Using the unnamed code with r2SCAN, we search for the volume per atom that brings the pressure of ZrC (CsCl type) to -12.0 GPa within 0.6 GPa. Calculations are available only at 12.385, 12.399, 12.647, 12.895 and 13.267 Å³.

Starting at 12.399 Å³ gives 0.0 GPa. The current value is too high, and a smaller volume means a higher pressure. The search therefore moves to 12.647 Å³, with -3.8 GPa. The linear estimate is about 13.182 Å³. Its nearest available setting, 13.267 Å³, returns -11.8 GPa. With this result within tolerance, the search for -12.0 GPa ends.